The task is to find the share of Ga replaced by Al at which the band gap of Ga2PbO4 (Ama2) reaches 5.65 eV, within 0.03 eV, using PBE0@PBE calculations in GPAW. All calculations start from structures previously relaxed with PBEsol. The available settings were limited to 0, 25, 50, 75 and 100 %.

At 100 %, the first run yields 6.09 eV. With the first setting already at the limit of the range and its result too high, every remaining candidate lies on one side. Next in line is 75 %, with a result of 5.97 eV. Linear estimation from the last two runs gives about 8 %. At 0 %, the closest setting available, the result is 5.49 eV. According to a straight line through the two latest runs, the target should be met near 25 %. The nearest setting, 25 %, gives 5.58 eV. Drawing a straight line through the last two results puts the target at about 44 %. Of the available settings, 50 % is nearest, and it gives 5.75 eV. No available setting reaches the target of 5.65 eV within the tolerance. It lies between the results for the neighbouring settings 25 % and 50 %, but neither comes close enough. The closest is 25 %, with 5.58 eV, and a straight line between the two results reaches 5.65 eV at about 35 %.